Tuning the surface energy of Na2MnN2 (P-3m1) by thickness of a film with (11-20) faces

Calculations with PET-OMat-S in UPET were used to determine at which thickness of a film with (11-20) faces the surface energy of Na2MnN2 (P-3m1) came to −0.05 J/m², within 0.02 J/m². Only the settings 4.5, 5.9, 7.4 and 8.9 Å were available for the runs.

The first value obtained, at 7.4 Å, was −0.13 J/m². The value lay below the target, but one run did not indicate the direction of change. A second run at 5.9 Å gave −0.05 J/m². That value was close enough to −0.05 J/m², and no further runs were made. In total the search took two runs.